Using LAMMPS 22 Jul 2025 with MEAM, we determined which shear strain between [100] and [001] brings the mean nearest-neighbour distance of MnCoNi6 (P4/mmm) to 2.466 Å, allowing a deviation of 0.002 Å. Runs are available at 0, +1.5, +3 and +4.5 % and at no other settings.

At 0 %, the calculated value is 2.497 Å. Since the first run was made at an extreme setting and the value obtained was too high, the remaining settings all lie on one side. Of these, +3 % is the next, and it gives 2.465 Å. With the target of 2.466 Å now matched within the tolerance, the search ends after two runs.